# Finding the biaxial strain in the (001) plane at which CaCoNiGe2 (I-4m2) reaches a chosen volume per atom

This section shows how the biaxial strain in the (001) plane needed for a volume per atom of 15.722 Å³ in CaCoNiGe2 (I-4m2) can be found by calculation. We accept a deviation of 0.020 Å³ and use PBEsol in the unnamed plane-wave code. In the present case, a calculation can be run at -3, -2, -1 and 0 % only.

The first run, at 0 %, gives 15.866 Å³. The value so far is too high. We know that stretching a crystal usually gives it more volume, so the next setting to try is -1 %. It gives 15.712 Å³. The value agrees with the target of 15.722 Å³ within the tolerance, which concludes the search after two runs.